The task was to find which of 12 films with (11-20) faces has an ionisation energy of 5.39 eV, within 0.05 eV. The ionisation energy was calculated for one candidate at a time with revPBE+D3(BJ) in CP2K. Before these calculations, all structures were relaxed with PBEsol. From earlier calculations, the band gap was available for every candidate:

| candidate | crystal structure | film | band gap (eV) |
|---|---|---|---|
| AlCuTe2(11-20) | P3m1 | 6.4 Å | 0.2 |
| Al5SbAs4(11-20) | R3m | 8.2 Å | 1.0 |
| ZnSiN2(11-20) | P3m1 | 6.1 Å | 1.4 |
| MgZnCd2S4(11-20) | P3m1 | 4.0 Å | 3.0 |
| LaLuCO(11-20) | R3m | 5.3 Å | 0.2 |
| AlGa2In2P5(11-20) | R3m | 7.9 Å | 1.4 |
| CdTe(11-20) | wurtzite | 4.6 Å | 2.6 |
| MgO(11-20) | wurtzite | 9.9 Å | 3.1 |
| NaBiS2(11-20) | R-3m | 4.0 Å | 2.4 |
| GaAlAs2(11-20) | R3m | 12.1 Å | 1.0 |
| Li2SnN2(11-20) | P-3m1 | 6.5 Å | 0.8 |
| AlGaSbP(11-20) | R3m | 8.2 Å | 1.0 |

Previous results for films with (11-20) faces had shown that a larger band gap was mostly accompanied by a higher ionisation energy, and the next pick was based on this. The initial candidate, LaLuCO(11-20), yielded an ionisation energy of 2.34 eV. Since the value fell short of the target, MgO(11-20) was chosen for its larger band gap of 3.1 eV. The result was 5.36 eV. MgO(11-20) gave 5.36 eV and met the target. The search was closed after two runs.